Which of the crystals that contain hafnium meets a set Debye temperature

Using MACE 0.3.16 with MACE-MPA-0, we calculate the Debye temperature of 12 crystals that contain hafnium one at a time, until one reaches 575.8 K within 10.0 K. Earlier calculations give the volume per atom of each candidate, listed below.

\begin{tabular}{lr}
\hline
candidate & volume per atom (Å³) \\
\hline
HfNbO4 (P2\_1/c) & 12.54 \\
Zr3Hf2N5 (C2/m) & 12.01 \\
HfC (rock salt) & 12.57 \\
HfOs (CsCl type) & 17.23 \\
HfTiNb4Mn2P4 (Pm) & 14.65 \\
HfSnS4 (Imma) & 23.94 \\
Ca4Zr3HfS12 (Pm) & 22.04 \\
Ca2ZrHfO6 (P4/mmm) & 14.11 \\
HfTiV2N4 (P2/m) & 9.65 \\
HfSiN2O (Cm) & 14.31 \\
Hf3NbO8 (P2/m) & 12.67 \\
Hf2AlCuO6 (R3) & 11.28 \\
\hline
\end{tabular}

Earlier results for crystals that contain hafnium show that those with a larger volume per atom mostly have a lower Debye temperature. This guides the choice of candidates. The first candidate is HfOs, with a Debye temperature of 328.1 K. Too low. Moving to a smaller volume per atom, we try HfTiV2N4 (9.65 Å³) and get 579.4 K. That matches the target of 575.8 K, and the search among crystals stops here.